The task is to find which of 11 crystals of space group P6_422 has a formation energy of -1.6993 eV/atom, within 0.1000 eV/atom. The formation energy is calculated for one candidate at a time with MACE-MPA-0 in MACE 0.3.16.

The table below lists the volume per atom of the candidates, taken from previous calculations.

\begin{tabular}{lr}
\hline
candidate & volume per atom (Å³) \\
\hline
LuPO4 & 13.757 \\
GeO2 & 16.765 \\
WSn2 & 19.313 \\
ZnTe & 26.574 \\
NbSi2 & 14.680 \\
VSn2 & 19.939 \\
CrSi2 & 11.896 \\
BSbO4 & 14.869 \\
SiO2 & 13.984 \\
MoSn2 & 19.645 \\
VGe2 & 14.639 \\
\hline
\end{tabular}

Earlier results for crystals of space group P6_422 show that those with a larger volume per atom mostly have a higher formation energy. This trend guides the choice of candidates here.

The search began with VSn2. Its formation energy came out as 0.1965 eV/atom.

As the value is too high, the search moved to a smaller volume per atom, choosing LuPO4 (13.757 Å³). The calculation gave -3.1726 eV/atom.

A linear estimate from the last two results placed the target at a volume per atom of about 16.460 Å³. The nearest candidate left was GeO2 (16.765 Å³), which gave -1.7369 eV/atom.

This identifies the crystal in question, and no further candidates were examined.